Finding the thickness of a film with (010) faces that gives NiCu2 (Immm) a set mean nearest-neighbour distance

For NiCu2 (Immm), the thickness of a film with (010) faces that gives a mean nearest-neighbour distance of 2.5004 Å, within 0.0010 Å, is sought with PET-OMat-S calculations in UPET. Available settings for runs: 3.5, 7, 10.6 and 14.1 Å, and none in between.

Starting at 3.5 Å gives 2.4529 Å. The first run used the extreme setting and gave a value that is too low, so only settings on one side remain. The next is 7 Å, which gives 2.4874 Å.

The step helped but fell short. A run further on, at 10.6 Å, yields 2.4972 Å. Going further in the same direction, to 14.1 Å, gives 2.4998 Å. This is within tolerance of the target, 2.5004 Å, and the search ends after four runs.